Which of 11 crystals that contain silver has a density of states near the Fermi level of 0.331 states/eV per atom, within 0.010 states/eV per atom? We calculate the density of states near the Fermi level one candidate at a time with PBE+SOC in GPAW 26.7.0. These calculations start from structures that had already been relaxed with PBEsol.

For each candidate, the mean atomic mass is known in advance:

| candidate | structure | mean atomic mass (u) |
|---|---|---|
| Lu4Ag2AuPt | R-3m | 163 |
| AgPt3 | Cmmm | 173 |
| Hf2Ag | I4/mmm | 155 |
| TiAg | P4/nmm | 78 |
| InAg2Sn | P4/mmm | 112 |
| CdCuAg | Imma | 95 |
| CuAg2Sn | Pmn2_1 | 99 |
| Lu4Ag2AuIr | R-3m | 163 |
| AlAg | WC type | 67 |
| CaGaAgSb2 | P3m1 | 92 |
| Al3Ag | I4/mmm | 47 |

Among crystals that contain silver, a higher mean atomic mass has mostly gone with a higher density of states near the Fermi level in earlier results, and this guides which candidate we try. For TiAg, the first crystal calculated, the density of states near the Fermi level is 0.564 states/eV per atom. That result is too high, so a crystal with a lower mean atomic mass comes next: Al3Ag, whose mean atomic mass is 47 u. It gives 0.331 states/eV per atom. This is the crystal we were looking for, so the search ends here.